Find the share of Se replaced by Te at which ZrSnSe3S (single layer) has a density of states near the Fermi level of 0.258 states/eV per atom, within 0.006 states/eV per atom. The runs use LDA in VASP. Only the settings 0, 33.3, 66.7 and 100 % can be used for runs.

The first run, at 100 %, gives 0.321 states/eV per atom. Too high already at the end setting: this leaves only the settings on one side. Trying 33.3 % next gives 0.244 states/eV per atom. Between 33.3 % and 100 % the result crosses the target, so the next setting is 66.7 %. It gives 0.261 states/eV per atom. This is within the tolerance, and the search stops here, after three runs. By interpolating between runs, the value 0.258 states/eV per atom itself falls at about 60.8 %.